Searching among crystals of space group Im-3 for a crystal with a target formation energy

The formation energy is to be calculated with PBE in Quantum ESPRESSO 7.5, one crystal at a time, until one of 9 crystals of space group Im-3 is found with a value of -0.996 eV/atom, within 0.040 eV/atom. The table below summarises the volume per atom for each candidate, taken from earlier calculations.

| candidate | volume per atom (Å³) |
|---|---|
| Al12Mo | 16.8 |
| LaFe4Sb12 | 22.9 |
| LaFe4P12 | 14.1 |
| CaCu3Ru4O12 | 10.4 |
| LaFe4As12 | 17.3 |
| NbAl12 | 17.3 |
| Al12W | 16.8 |
| TaAl12 | 17.3 |
| SrCu3Ru4O12 | 10.5 |

A guide for the search comes from earlier results for crystals of space group Im-3. Within this group, a larger volume per atom mostly goes with a higher formation energy.

We start with Al12Mo. Its formation energy comes out as -0.122 eV/atom.

The result lies above the target, which points to a smaller volume per atom. The next candidate is CaCu3Ru4O12, with 10.4 Å³, and it gives -1.064 eV/atom.

A linear estimate from the last two results places the target near a volume per atom of 10.9 Å³. The closest remaining candidate is SrCu3Ru4O12, with 10.5 Å³, which yields -1.061 eV/atom.

Because the last result falls short of the target, LaFe4P12 is taken next for its larger volume per atom of 14.1 Å³. Its result is -0.643 eV/atom.

The search is concluded at this step. Given the rule that guided it and the values obtained, the volume per atom sought lies between 10.5 Å³ and 14.1 Å³. Among the candidates that have not been tried, there is none in this range. For comparison, the closest result was that of SrCu3Ru4O12, at -1.061 eV/atom, after four runs in total.